Zr2HfN3 (P2/m): the biaxial strain in the (001) plane that gives an in-plane stress of 2.5 GPa within 0.5 GPa is sought. Each run uses SevenNet-0 in SevenNet 0.13.0. Runs are possible only at -1.5, -0.75, +0.75 and +1.5 %.

At −1.5 % the result is −5.2 GPa.

Current result: too low. Because more stretching needs more tensile stress, +0.75 % is the setting to try next. The run gives 2.4 GPa.

This result is close enough to 2.5 GPa, and the search ends.